The question is at which biaxial strain in the (001) plane the density of states near the Fermi level of GdGa8Ru4 (I4/mmm) reaches 0.706 states/eV per atom, within 0.006 states/eV per atom. I answered it with calculations using PBEsol in VASP. Runs were only possible at -1.5, 0, +1.5 and +3 %, so the answer is limited to those points.

A first run at +3 % yields 0.765 states/eV per atom.

With the first run at the end of the range already too high, the search could only move one way. Running 0 % gave 0.706 states/eV per atom. Close enough: the result is within tolerance, and two runs were needed in total.